### Finding the biaxial strain in the (0001) plane at which Hg3TeSeS (P3m1) reaches a target volume per atom

This section seeks the biaxial strain in the (0001) plane that brings the volume per atom of Hg3TeSeS (P3m1) to 31.2 Å³, within 0.1 Å³. The calculations are done with PET-OMat-S in UPET. Within this work, runs are possible at -0.8, 0, +0.8 and +1.6 % and at no other settings.

At 0 %, the first run yields 31.5 Å³.

It is known that stretching a crystal usually gives it more volume. With the present value too high, the next run therefore uses -0.8 %, which yields 31.2 Å³.

Here the tolerance is met, and the search stops after two runs in total.